We searched 9 crystals that contain sulfur for a crystal whose minimum direct gap equals 0.908 eV to within 0.030 eV, calculating one candidate at a time with PBE+D3(BJ) in VASP.

Values of the volume per atom from earlier calculations are given for all candidates in the table that follows.

| candidate | volume per atom (Å³) |
|---|---|
| Mo4SeS7 (Pm) | 17.58 |
| Zr3Se2S4 (C2/m) | 22.70 |
| Pt2SnS6 (P-31m) | 20.19 |
| HfPtS4 (P2/m) | 19.74 |
| Bi2S3 (R-3m) | 25.47 |
| Mg2SiSe6S (R3) | 23.14 |
| WMoS4 (P-6m2) | 17.34 |
| Zr4SeS7 (Pm) | 22.49 |
| HfPtSe2S2 (Pm) | 20.95 |

The choice was guided by earlier results for crystals that contain sulfur, in which a larger volume per atom mostly went with a smaller minimum direct gap. A first calculation for HfPtSe2S2 yielded a minimum direct gap of 0.723 eV. As the last result was too low, the search moved to a smaller volume per atom and took HfPtS4 (19.74 Å³), giving 0.916 eV. This value agreed with the target of 0.908 eV within the tolerance, and the crystal was taken as the one sought.